**Screening crystals of space group Cmcm by minimum direct gap**

Calculations with PBE in CP2K search 14 crystals of space group Cmcm for a minimum direct gap of 6.685 eV, within 0.200 eV, one candidate at a time. Before these calculations, the crystal structures had been relaxed with PBEsol. Each candidate's mean atomic mass is known in advance, as the following table shows.

<table>
<tr><th>candidate</th><th>mean atomic mass (u)</th></tr>
<tr><td>Li2SO4</td><td>16</td></tr>
<tr><td>CrAg2O4</td><td>47</td></tr>
<tr><td>KH2ClO</td><td>19</td></tr>
<tr><td>Ga2O3</td><td>37</td></tr>
<tr><td>RbAuO2</td><td>79</td></tr>
<tr><td>TaVO5</td><td>45</td></tr>
<tr><td>CsY2CuS4</td><td>63</td></tr>
<tr><td>TaSbO5</td><td>55</td></tr>
<tr><td>Y2TlCuS4</td><td>72</td></tr>
<tr><td>NaY2CuS4</td><td>49</td></tr>
<tr><td>MgTi2O5</td><td>25</td></tr>
<tr><td>Li2CrO4</td><td>19</td></tr>
<tr><td>AgNbO3</td><td>50</td></tr>
<tr><td>AgH2ClO</td><td>32</td></tr>
</table>

Earlier results indicate that, within crystals of space group Cmcm, the minimum direct gap is mostly smaller where the mean atomic mass is higher. This trend guides the selection.

For the first candidate, Li2CrO4, the calculation gives 2.388 eV.

Since the value is too low, the search moves to Li2SO4, whose mean atomic mass is lower at 16 u. Its result is 6.575 eV.

This matches the target of 6.685 eV, and the search stops after two runs.